## Finding the pressure that gives Al2Ga2InSb5 (Imm2) the wanted band gap

I looked for the pressure that brings the band gap of Al2Ga2InSb5 (Imm2) to 0.57 eV, within 0.01 eV, using PBEsol in VASP. Keep in mind that runs are only possible at 0, 2, 4 and 6 GPa, so the answer has to be one of those settings.

First run: 2 GPa, giving 0.45 eV. That falls short of the target. To find the direction, the second run is at 6 GPa, giving 0.57 eV. That sits within the tolerance of the target, so no further runs are needed. Total: two runs.